# Screening of crystals that contain selenium for a target density

Among 12 crystals that contain selenium, one with a density of 8.331 g/cm³, within 0.200 g/cm³, was sought. The density was calculated for one candidate at a time with GPAW 26.7.0 at the PBEsol+D4 level.

Known values of the mean atomic mass for the candidates are listed as follows.

| candidate | structure | mean atomic mass (u) |
|---|---|---|
| TiSe | NiAs type | 63.42 |
| Ta2Se | P4/nmm | 146.96 |
| CdSe | zinc blende | 95.69 |
| CrSe2 | CdI2 type | 69.98 |
| PtTeSe | P3m1 | 133.88 |
| TiSe2 | CdI2 type | 68.60 |
| TaSe2 | CdI2 type | 112.96 |
| SnSeS | P3m1 | 76.58 |
| CdSe | wurtzite | 95.69 |
| TaSeS | P3m1 | 97.33 |
| SnSe2 | CdI2 type | 92.22 |
| PtSe2 | CdI2 type | 117.67 |

The selection is guided by earlier results for crystals that contain selenium, in which a higher mean atomic mass mostly went with a higher density.

1. SnSeS was calculated first, yielding a density of 5.539 g/cm³.
2. The value falls short of the target. Accordingly, TaSe2, whose mean atomic mass is higher at 112.96 u, was calculated next and yielded 9.186 g/cm³.
3. A linear estimate from the last two results placed the target at a mean atomic mass of about 104.43 u. The nearest candidate left was TaSeS (97.33 u), which gave 8.453 g/cm³.

This crystal is therefore the one that was sought, and the search is ended.